In this example we want to find the biaxial strain in the (001) plane at which the density of W (bcc) comes to 20.09 g/cm³, within 0.05 g/cm³. We answer this with calculations using PBE in CP2K 2026.2. Only -4.5, -3, -1.5 and 0 % are available as settings for the runs, and any answer must be chosen from among them.

The first run is made at 0 % and gives a value of 19.05 g/cm³.

Since the result so far is too low and since stretching a crystal usually lowers its density, the sensible next step is -1.5 %. Running it gives 19.40 g/cm³.

Using a straight line through the last two points, we estimate that the target lies at about -4.5 %. The run at -4.5 %, the nearest available setting, yields 20.06 g/cm³.

That result is close enough to the target, 20.09 g/cm³, and the search ends after three runs.

The following table sums up each run discussed so far, starting with the earliest.

| strain (%) | density (g/cm³) |
|---|---|
| 0 | 19.05 |
| -1.5 | 19.40 |
| -4.5 | 20.06 |